Using VASP 6.6.1 with LDA, we look for the biaxial strain in the (001) plane at which the mean nearest-neighbour distance of Cu2ZnSnS4 (I-4) comes to 2.2943 Å, to within 0.0010 Å. At settings other than 0, +1.2, +2.4 and +3.6 %, no runs can be done.

At 0 %, the first run gives 2.2802 Å. Next is +1.2 %, chosen because stretching a crystal usually moves its atoms apart and the value so far is too low. It gives 2.2869 Å. Drawing a straight line through the last two points puts the target near +2.5 %, so +2.4 % comes next and gives 2.2940 Å. This falls within the tolerance, so the search for 2.2943 Å ends with three runs.